Screening crystals that contain sodium by band gap

Among 10 crystals that contain sodium, the target is a band gap of 3.415 eV to within 0.100 eV. Calculations use LDA in VASP 6.6.1 and treat one candidate at a time. Earlier calculations already provide the volume per atom for each candidate. These values are:

```
candidate	structure	volume per atom (Å³)
NaTaSO2	P4/mmm	14.929
Na6ZnSn2	C2/m	25.976
NaAlSi	P4/nmm	19.870
NaZnCO3F	P-6m2	10.729
NaLiH2	P4/mmm	10.502
NaSbP2	Fd-3m	45.133
NaAg3S2	Fd-3m	18.124
NaHf2BiO6	Fm-3m	13.160
Na2TaNbO6	Amm2	15.939
NaSbF4	R-3m	13.384
```

Within crystals that contain sodium, earlier results link a larger volume per atom to a smaller band gap in most cases. Candidates are chosen with this in mind.

The search begins with Na6ZnSn2, which gives 0.000 eV. To bring the value up, NaZnCO3F is chosen for its smaller volume per atom of 10.729 Å³. It yields 2.090 eV. That is too low, so a crystal with a smaller volume per atom comes next: NaLiH2, with a volume per atom of 10.502 Å³. It gives 3.398 eV. This crystal fits the requirement within the tolerance, which completes the search after three runs.